For LaS (rock salt), the density depends on the pressure. Runs with PBEsol in VASP are used to find where it equals 6.13 g/cm³, within 0.02 g/cm³. Only the settings 0, 1.5, 3, 4.5 and 6 GPa can be computed.

At 0 GPa, the calculation yields 5.81 g/cm³.

The current value is too low. Since pressure raises the density, the setting should move accordingly. The next run uses 3 GPa. Its value is 5.99 g/cm³.

A linear estimate from the last two runs puts the target near 5.3 GPa. We run at 6 GPa, the closest available setting, and obtain 6.16 g/cm³.

The target lies between the results at 3 GPa and 6 GPa. The next run is therefore at 4.5 GPa, between the two, and gives 6.08 g/cm³.

Between the neighbouring settings 4.5 GPa and 6 GPa, the result passes the target of 6.13 g/cm³. Neither setting comes within the tolerance. The closest value belongs to 6 GPa and is 6.16 g/cm³. An estimate by straight-line interpolation gives about 5.4 GPa for the target.